Screening crystals that contain sulfur for a given minimum direct gap

Among 10 crystals that contain sulfur, I looked for one with a minimum direct gap of 2.44 eV (within 0.08 eV), calculating candidates one by one with PBE+D3 in SIESTA 5.4.2.

For each candidate, the formation energy from earlier calculations is as follows.

| candidate | structure | formation energy (eV/atom) |
|---|---|---|
| ZnS | R3m | -0.88 |
| Ba3In2S3O3 | Imm2 | -1.90 |
| Bi2SO2 | R-3m | -0.79 |
| Cd3HgSeS3 | Pm | -0.62 |
| Ba3Se2S | P-6m2 | -2.24 |
| ZnIn2S4 | R3m | -0.70 |
| MgHgS2 | P-4m2 | -0.95 |
| Cd5HgSe4S2 | P3m1 | -0.60 |
| Cd5SnSe4S2 | P3m1 | -0.58 |
| Zn2HgS3 | P6_3mc | -0.78 |

Among crystals that contain sulfur, a higher formation energy has generally gone together with a smaller minimum direct gap in earlier results. The selection here is guided accordingly. Starting with MgHgS2, the result is 1.35 eV. Since the result is below the target, I chose a crystal with a lower formation energy, namely Ba3In2S3O3 (-1.90 eV/atom), which gave 0.91 eV. This result for Ba3In2S3O3 runs against the expected trend, so the formation energy cannot be relied on entirely. Since the result is below the target, I chose a crystal with a lower formation energy, namely Ba3Se2S (-2.24 eV/atom), which gave 2.49 eV. This crystal is therefore the one that was sought.